### Finding the pressure that gives NbC (rock salt) the right Grüneisen parameter

The aim here is to find the pressure at which the Grüneisen parameter of NbC (rock salt) reaches 1.90, within 0.01. Calculations with PBEsol in VASP provide the answer. Runs are available at 0, 2.5, 5 and 7.5 GPa and at no other settings.

At 7.5 GPa, the opening run comes out at 1.83. The search began at the edge of the range, where the result turned out too low. That narrowed the options to settings on one side only, and the following run, with 5 GPa, gives 1.86.

On a linear estimate, the target lies at about 1.7 GPa. The nearest setting that can be used is 2.5 GPa, and it gives 1.90. With that, the target of 1.90 is met within the tolerance, and three runs turned out to be enough.